Here it is shown how one of 15 crystals of two elements can be found with a minimum direct gap within 0.200 eV of 6.026 eV. Each calculation is made with HSE06@PBE in GPAW and covers a single candidate. A different method, rev-vdW-DF2, had been used to relax the crystal structures before these calculations were made.

For all candidates, the mean atomic mass is known in advance. It is given in the table below.

```
candidate    structure  mean atomic mass (u)
ZnO           P4_2/mnm                  40.7
CaCl2             R-3m                  37.0
WO2           P6_3/mmc                  71.9
MoO3              Pnma                  36.0
AsF5              I4/m                  28.3
Sb2O3             Pmmn                  58.3
GeF2            rutile                  36.9
BAs        zinc blende                  42.9
Sb2O3           P2_1/c                  58.3
WSe2               R3m                 113.9
Ge5O6           P2_1/c                  41.7
ZnO           P6_3/mmc                  40.7
GeF2          fluorite                  36.9
GeS           wurtzite                  52.3
MgCl2        CdI2 type                  31.7
```

In earlier results for crystals of two elements, crystals with a higher mean atomic mass mostly showed a smaller minimum direct gap. Candidates are therefore picked with this trend in mind. A value of 2.046 eV is obtained for Sb2O3 (Pmmn), the first candidate. This result is too low, so a crystal with a lower mean atomic mass is chosen next: AsF5, whose mean atomic mass is 28.3 u. It gives 5.906 eV. This result lies within the tolerance, and the search among the crystals is stopped here after two runs.